For W2Se3S (single layer), the minimum direct gap should come to 1.616 eV, within 0.006 eV. Calculations with r2SCAN in VASP 6.6.1 determine the strain along the line at right angles to a shortest lattice vector under uniaxial stress needed. Calculations are available only at the following settings: -0.8, 0, +0.8 and +1.6 %.

The first run, at 0 %, gives 1.696 eV.
The result exceeds the target. A second run at +1.6 %, needed to find the direction, yields 1.612 eV.
The result is close enough to the target of 1.616 eV, and the search stops here.
An interpolation between the runs gives about +1.524 % for exactly 1.616 eV.